# Screening crystals that contain rubidium for a specified shear modulus

The question considered is which of 9 crystals that contain rubidium reaches a shear modulus of 4.7 GPa, with a tolerance of 0.4 GPa. The shear modulus is computed candidate by candidate, with MACE-MPA-0+D3(BJ) in MACE 0.3.16. For reference, the mean nearest-neighbour distances of the candidates, taken from earlier calculations, are as follows.

```
candidate	structure	mean nearest-neighbour distance (Å)
CsRbMnHgF6	P4_2/mmc	2.3497
RbZnCl3	P6_3/mmc	2.6714
RbBH8O7	P-1	1.1894
CsRbPb2Br6	P4/mmm	3.1997
RbNiCl3	P6_3/mmc	2.6181
Cs2RbI3	I4/mmm	3.7143
CsRbMnF6	F-43m	2.1349
RbCl	P6_3/mmc	3.2320
Rb2MnF6	Fm-3m	2.1168
```

In earlier results for crystals that contain rubidium, the shear modulus was mostly lower when the mean nearest-neighbour distance was larger. This tendency is used to select among the candidates.

For CsRbMnHgF6, the first crystal calculated, the shear modulus is 25.8 GPa. The value is above the target. Next comes a crystal with a larger mean nearest-neighbour distance: Cs2RbI3, at 3.7143 Å. Its result is 4.7 GPa. This crystal is the one that was sought, and the search ends here.